Searching crystals of three elements for a chosen band gap

Among 10 crystals of three elements, we want one with a band gap of 2.836 eV, give or take 0.100 eV. The calculations use r2SCAN in VASP and treat one candidate per run.

For every candidate, the mean atomic mass is known beforehand and given below.

```json
[
  {"candidate": "TaCo6W (Fm-3m)", "mean atomic mass (u)": 89.8},
  {"candidate": "Sr3PbS4 (Pm-3m)", "mean atomic mass (u)": 74.8},
  {"candidate": "Mg2TeS (I-42d)", "mean atomic mass (u)": 52.1},
  {"candidate": "AlGa4P5 (Imm2)", "mean atomic mass (u)": 46.1},
  {"candidate": "HfMoN2 (P-6)", "mean atomic mass (u)": 75.6},
  {"candidate": "YGa2N3 (P2_1/m)", "mean atomic mass (u)": 45.1},
  {"candidate": "LuAl3C3 (P6_3/mmc)", "mean atomic mass (u)": 41.7},
  {"candidate": "Na2CrO4 (Cmcm)", "mean atomic mass (u)": 23.1},
  {"candidate": "Ca3LaGe8 (P-4m2)", "mean atomic mass (u)": 70.0},
  {"candidate": "Na3SbO4 (I-43m)", "mean atomic mass (u)": 31.8}
]
```

Earlier results for crystals of three elements show that those with a higher mean atomic mass mostly have a smaller band gap. This guides which candidate to try next.

The search begins with LuAl3C3, whose band gap is 0.277 eV.

That is too low, so the next candidate has a lower mean atomic mass: Na2CrO4, with 23.1 u. It gives 2.888 eV.

Since this matches 2.836 eV within the tolerance, the search ends with this crystal.